Which of 9 crystals that contain tin has a volume per atom of 17.224 Å³, within 0.600 Å³? The volume per atom is calculated with PET-OMat-S in UPET 0.3.1, one candidate at a time.

The candidates and their known mean atomic mass are as follows.

| candidate | structure | mean atomic mass (u) |
|---|---|---|
| SnPbTe2 | P4/nmm | 145.28 |
| Ge3SnTe4 | Cm | 105.88 |
| BaSnO3 | R-3 | 60.81 |
| Sn2Sb2Se5 | Cm | 97.31 |
| YMgGaSnN4 | Pm | 44.71 |
| Si3Sn2C5 | P3m1 | 38.17 |
| Ge7Sn5 | C2 | 91.83 |
| Co3Mo3Si2Sn2 | Pm | 75.82 |
| Si3GeSn4 | R3m | 78.97 |

Among crystals that contain tin, those with a higher mean atomic mass have mostly had a larger volume per atom in earlier results, and the search uses this. The search starts with Si3Sn2C5, which gives 12.796 Å³. The value lies below the target, so BaSnO3 is chosen for its higher mean atomic mass, 60.81 u. It yields 16.830 Å³. This meets the target within the tolerance, so the search ends here with this crystal.